# Adjusting share of S replaced by Se to reach a set density for Cr3Ag2TeS6 (P-62m)

Task: find the share of S replaced by Se at which the density of Cr3Ag2TeS6 (P-62m) reaches 6.7 g/cm³, within 0.1 g/cm³. Calculations use PBEsol in VASP. The available settings are limited to 0, 16.7, 66.7, 83.3 and 100 %, and no runs are possible in between.

A first run at 16.7 % gives a value of 6.0 g/cm³.
Too low. With one point the trend is unknown, so 83.3 % is tried next, giving 6.9 g/cm³.
Fitting a straight line to the last two results puts the target near 68 %. A run at 66.7 %, the nearest available setting, yields 6.7 g/cm³.
This is within tolerance of the target, and the search ends.